Using PBE+D3(BJ) in Quantum ESPRESSO, we will search for the biaxial strain in the (001) plane at which the volume per atom of SrSbSe2F (P4/nmm) comes to 23.977 Å³, allowing a deviation of 0.060 Å³. For this question, the allowed settings are -2.4, -1.2, 0, +1.2 and +2.4 %. A run at any other setting is not possible.

To begin, a run at 0 % yields 23.667 Å³. So far the value is too low. Since stretching a crystal usually gives it more volume, the next setting should lie on the side this points to, so we try +2.4 %. It gives 24.274 Å³. A straight line through the last two runs reaches the target at about +1.2 %. The nearest available setting is +1.2 %, which gives 23.974 Å³. Here the result matches the target of 23.977 Å³ within the tolerance, and the search ends.